The question is which of 11 crystals that contain oxygen has an electronic permittivity of 4.18, within 0.10. The electronic permittivity is calculated with PBE in the unnamed code, one candidate at a time. Before these calculations, the structures were relaxed with PBEsol.

Earlier calculations supply the band gap of the candidates, which the table below collects.

```
candidate  structure  band gap (eV)
TiO2        I4_1/amd          2.148
Si3GeO8         C2/m          3.902
Na2SO4          Fddd          5.208
MgTiO3           R-3          3.644
HfTiO4        I4_1/a          3.262
Li2PNO2       Cmc2_1          5.877
ZrO2        I4_1/amd          3.969
TiSi2O6           C2          4.310
ZrHfO4        I4_1/a          4.301
Na2CO3          C2/m          4.098
Na6S5O          P31m          0.963
```

In crystals that contain oxygen, as earlier results show, the electronic permittivity mostly falls as the band gap rises, being lower where the band gap is larger, and the choice follows this. First, TiSi2O6 is calculated, giving 2.87. The result is too low, which points to a smaller band gap. The next candidate is therefore HfTiO4, with a band gap of 3.262 eV, and it gives 5.80. A straight line through the last two results puts the target at a band gap of about 3.841 eV. Of the crystals left, Si3GeO8 comes nearest, at 3.902 eV, and gives 3.66. Drawn through the last two results, a straight line meets the target at a band gap of about 3.746 eV. Nearest among those left is MgTiO3, at 3.644 eV. It yields 4.71. The search ends here. Its guiding rule and the values found so far require a band gap between 3.644 eV and 3.902 eV, a range that none of the untried candidates occupies. The closest value, 3.66, was found for Si3GeO8.